The task is to find the strain along [001] under uniaxial stress that brings the volume per atom of CoNiSi2 (P2_1) to 11.16 Å³ within 0.01 Å³. To this end, calculations were performed with PBE in VASP. The runs are restricted to -1, 0, +1 and +2 %, and no other settings are available.

The initial run was made at −1 % and produced 11.08 Å³. It is established that stretching a crystal usually gives it more volume. Given that the value so far is too low, the next setting to examine is 0 %, and its result is 11.12 Å³.

A straight line through the last two runs reaches the target at about +1.0 %. The nearest available setting is +1 %, which gave 11.16 Å³. The result is within the tolerance, so no further runs are required.